Dependence of the minimum optical phonon frequency of ZnO (wurtzite) on strain along [0001] under uniaxial stress

The question is at which strain along [0001] under uniaxial stress the minimum optical phonon frequency of ZnO (wurtzite) reaches 150.41 cm⁻¹, within 6.00 cm⁻¹. Calculations with Tersoff in LAMMPS answer it. Calculations are available only at -1.2, 0, +1.2 and +2.4 %, so the answer must be chosen from these settings.

The search begins at 0 % with a value of 115.75 cm⁻¹.

With the value below the target and no slope available from one run, a second run is made at +2.4 %, giving 20.18 cm⁻¹.

A straight line through the last two runs reaches the target near -0.9 %. The nearest available setting, -1.2 %, gives 146.35 cm⁻¹.

The target of 150.41 cm⁻¹ is thereby reached within the tolerance, after three runs in total.